The share of Sn replaced by Ca at which SnTe (rock salt) reaches a chosen Poisson's ratio

For SnTe (rock salt), the Poisson's ratio is to be brought to 0.2738, within 0.0020, by choosing the share of Sn replaced by Ca. Calculations with PET-MAD-S 1.6 in UPET 0.3.1 at different settings settle the question. Calculations are available only at 0, 25, 50, 75 and 100 %, so the answer has to be chosen from among these settings.

We begin at 50 % and obtain 0.2524. Since the result is too low and a single point gives no direction, a second run at 25 % is needed. It yields 0.2669. We are closer but not yet there, so the next run goes further, to 0 %, and gives 0.2748. That is close enough to the target, and the search is complete after three runs. Interpolating between the runs, we estimate that a value of exactly 0.2738 would lie at about 3.2 %.

Each run mentioned above appears once in the table that follows, in the order it was done.

```
share replaced (%)  Poisson's ratio
50                           0.2524
25                           0.2669
0                            0.2748
```